# Biaxial strain in the (110) plane as a handle on the lattice thermal conductivity at 300 K of SiC (zinc blende)

For SiC (zinc blende), the task is to tune the biaxial strain in the (110) plane until the lattice thermal conductivity at 300 K is 409.3 W/(m K) to within 4.0 W/(m K). The calculations were done with r2SCAN in VASP. Keep in mind that runs are only possible at 0, +0.5, +1 and +1.5 %, so the answer has to be one of those settings.

I started at 0 % and got 480.0 W/(m K). Since the first run used an extreme setting and its value was too high, the search can only move one way from there. The next run, with +0.5 %, gave 456.1 W/(m K).

Drawing a straight line through the last two results puts the target at roughly +1.48 %. The closest available setting, +1.5 %, gives 408.4 W/(m K). That sits within the tolerance of the target, so no further runs are needed. Total: three runs.